We want a crystal with a shear modulus of 41.11 GPa, to within 4.00 GPa, from a list of 9 crystals that contain oxygen. The calculations, with r2SCAN+rVV10 in the unnamed plane-wave code, go one candidate at a time.

The table below gives the formation energy for each candidate, taken from earlier calculations.

```
candidate           formation energy (eV/atom)
W2MoO9 (Cmmm)                          -2.1716
NbAlO4 (Pbcn)                          -3.1328
Yb3SnO (Pm-3m)                         -1.8375
YScAl2O6 (R3)                          -3.5142
MgZnCd2O4 (Amm2)                       -1.6904
MgZnCd2S2O2 (Amm2)                     -1.3771
MgCdH4O4 (C2/m)                        -1.5333
CO2 (P4_2/mnm)                         -1.3985
HfAl2PbO6 (P4/mmm)                     -2.8051
```

Earlier results for crystals that contain oxygen show that those with a higher formation energy mostly have a lower shear modulus. This trend guides the choice among the candidates. For MgZnCd2S2O2, tried first, the shear modulus is 15.66 GPa. The last result lies below the target, which calls for a lower formation energy. The candidate MgZnCd2O4, at -1.6904 eV/atom, yields 20.47 GPa. Joining the last two results with a straight line points to a formation energy near -3.0348 eV/atom. The closest remaining candidate is NbAlO4, at -3.1328 eV/atom, which yields 123.56 GPa. Following a straight line through the latest pair of results gives a formation energy of about -1.9792 eV/atom. At -1.8375 eV/atom, Yb3SnO is the closest candidate left, and it gives 55.57 GPa. After four runs, the search comes up empty. The results point to a formation energy somewhere between -1.8375 eV/atom and -1.6904 eV/atom for the wanted crystal, but no remaining candidate has one there. The nearest was Yb3SnO, at 55.57 GPa.